A series of HSE06@PBE calculations in GPAW was undertaken to establish the pressure at which the band gap of K2TaNbO6 (P4/mmm) lies within 0.01 eV of 3.58 eV. All calculations start from structures that had previously been relaxed with PBE. Runs are possible at 0, 5, 10 and 15 GPa and at no other settings.

The initial run was made at 0 GPa and produced 3.42 eV.

The starting setting was the most extreme one available. Its value fell short of the target. Settings on the far side do not exist, so the search moved the other way. With 10 GPa, the value is 3.53 eV.

A linear estimate from the last two results places the target at about 14.5 GPa. The run was made at 15 GPa, the closest setting available, and yielded 3.58 eV.

This value agrees with the target of 3.58 eV within the tolerance, and the search ends here.

For reference, all runs reported so far are summarised in the table below, in order of execution.

```json
[
  {"pressure (GPa)": 0, "band gap (eV)": 3.42},
  {"pressure (GPa)": 10, "band gap (eV)": 3.53},
  {"pressure (GPa)": 15, "band gap (eV)": 3.58}
]
```